The aim was to find the strain along [010] under uniaxial stress at which the transverse strain of NbRuO4 (Cmmm) reached 0.3 %, within 0.1 %. This was done with MACE-MPA-0 calculations in MACE. Only the settings -2.4, -1.2, +1.2 and +2.4 % were available for the runs.

Starting at +1.2 %, the first result was -0.2 %. At this stage the result was too low. It is known that a crystal that is stretched in one direction usually shrinks across it, so the search moved to -1.2 %. There the value was 0.2 %. That value was close enough to 0.3 %, and no further runs were made. In total the search took two runs.